The question was at which pressure the lattice parameter c of ReMoS4 (R3m) would reach 35.3367 Å, within 0.0800 Å. Calculations with r2SCAN+D3(BJ) in VASP 6.6.1 were used to answer it. Only the settings 0, 1.5, 3 and 6 GPa were open to calculation.

At 0 GPa, the first calculation yielded 35.9890 Å. The value obtained so far was too high. Since pressure usually shortens the lattice parameters, the next run used 3 GPa, which gave 34.9374 Å. A straight line through the last two runs reached the target at about 1.9 GPa. The nearest available setting was 1.5 GPa, which gave 35.3103 Å. With this value inside the tolerance, the search was complete after three runs.